Question: at which share of Te replaced by Se does the volume per atom of NaSc2AgTe4 (P4/mmm) reach 25.67 Å³, within 0.30 Å³? We answer this with PBE calculations in VASP 6.6.1. The list of possible settings is fixed: 0, 25, 50, 75 and 100 %. Runs at other settings are not possible.

We start at 50 %. The result is 24.31 Å³.
This is too low. One run does not show which way to go, so we try 100 % next. It gives 21.73 Å³.
The last two runs suggest, by a straight line, a setting of about 24 %. The closest we can use is 25 %. It gives 25.64 Å³.
The result falls within the tolerance. The search is done, with three runs in total.